## Candidates for a target formation energy among crystals that contain niobium

This memo records a search among 9 crystals that contain niobium for a formation energy of -2.569 eV/atom within 0.100 eV/atom, calculating one candidate at a time with MACE-MPA-0 in MACE. Known mean nearest-neighbour distances of the candidates, from earlier calculations, are as follows.

```
candidate,structure,mean nearest-neighbour distance (Å)
Nb2Co7WMo3,R3m,2.490
ScNb3,P2/m,2.845
Ta3Nb4WC4,P3m1,2.182
HfNbSi2O8,I-4m2,1.723
NaNbO3,R3m,2.030
NbAl8CuRh2,Cmmm,2.564
Nb3Co5Ni3,Cm,2.547
NbAl2Ni,I-4m2,2.673
NbPtSe2S2,Imm2,2.453
```

The choice of candidate follows a trend seen in earlier results for crystals that contain niobium. There, a larger mean nearest-neighbour distance mostly comes with a higher formation energy.

Candidate 1: NbAl8CuRh2. Result: -0.332 eV/atom. Since the value exceeds the target, NaNbO3 is chosen next for its smaller mean nearest-neighbour distance of 2.030 Å. Result: -2.568 eV/atom. The target of -2.569 eV/atom is met by this crystal, and the search stops here.